### Dependence of the density of ZrC (rock salt) on biaxial strain in the (001) plane

Calculations with PBEsol in the unnamed code locate the biaxial strain in the (001) plane that brings the density of ZrC (rock salt) to 6.57 g/cm³, within 0.02 g/cm³. The computed data cover only the settings -1.5, 0, +1.5 and +3 %.

The first run, at 0 %, gives 6.74 g/cm³. With the current value too high, the search moves to +3 %, because stretching a crystal usually lowers its density. This setting gives 6.43 g/cm³. A linear estimate places the target at about +1.6 %. The run at the nearest setting, +1.5 %, yields 6.58 g/cm³. As this lies within the tolerance, no further runs are needed. The search took three runs.